# Choice of biaxial strain in the (0001) plane for a target mean nearest-neighbour distance in ScAlN2 (P3m1)

The biaxial strain in the (0001) plane at which the mean nearest-neighbour distance of ScAlN2 (P3m1) equals 1.9337 Å, to within 0.0010 Å, is found by calculations in GPAW with LDA. Only the following settings are available for calculation: -1.2, 0, +1.2 and +2.4 %.

First run: +2.4 %, result 1.9369 Å. The last result is too high, and stretching a crystal usually moves its atoms apart. Accordingly, +1.2 % is tried next. It yields 1.9297 Å. No setting meets the tolerance. The target 1.9337 Å lies between the results for +1.2 % and +2.4 %, which are neighbours, but neither result is close enough. The closest is +2.4 %, with 1.9369 Å. A straight line between the two results reaches the target at about +1.9 %.